Matching a set change in volume per atom among indium-doped crystals

Target: a change in volume per atom of 2.08 %, within 0.20 %, among 16 indium-doped crystals. Candidates are run one by one with PET-OMat-S in UPET 0.3.1. Known distance to the site's neighbours of the candidates, from earlier calculations, is listed below.

| candidate | crystal structure | defect | mean distance to neighbours (Å) |
|---|---|---|---|
| Ba3LiN | P6_3/mmc | In-doped, cell of 30 atoms | 4.1456 |
| GeSiC2 | P-4m2 | In-doped, cell of 32 atoms | 2.1658 |
| NiPdSi2 | Pmn2_1 | In-doped, cell of 32 atoms | 2.6877 |
| AlSb | zinc blende | In-doped, cell of 32 atoms | 2.8298 |
| AlGa2P3 | P3m1 | In-doped, cell of 48 atoms | 2.5224 |
| PdPt3Si2 | C222 | In-doped, cell of 24 atoms | 2.7842 |
| Zn3CdTe2Se2 | Pm | In-doped, cell of 32 atoms | 2.7846 |
| Ge2SiN4 | R3m | In-doped, cell of 28 atoms | 2.0443 |
| LaZnHg2 | Heusler | In-doped, cell of 32 atoms | 3.2416 |
| ZnHgS2 | P3m1 | In-doped, cell of 36 atoms | 2.5072 |
| CoNiSi4 | R-3m | In-doped, cell of 24 atoms | 2.4755 |
| GeO2 | P4_2/mnm | In-doped, cell of 24 atoms | 2.1034 |
| Lu2CdS4 | spinel | In-doped, cell of 28 atoms | 2.6686 |
| ZrGeO4 | P4/nbm | In-doped, cell of 24 atoms | 2.0731 |
| Si5C3 | P-43m | In-doped, cell of 32 atoms | 2.3616 |
| ZrHfTi2O8 | Pmm2 | In-doped, cell of 24 atoms | 2.1721 |

Among indium-doped crystals, a larger distance to the site's neighbours has mostly gone with a smaller change in volume per atom in earlier results, and the choice follows this.

First: In-doped CoNiSi4, with a change in volume per atom of 3.72 %. Too high. Next comes In-doped AlSb, with a larger distance to the site's neighbours of 2.8298 Å, giving 1.15 %. Joining the last two results by a straight line points to a distance to the site's neighbours of about 2.7016 Å. Among the rest, In-doped NiPdSi2, at 2.6877 Å, is closest. Its result is 2.15 %. This is the crystal the search was for, and no further candidate is checked.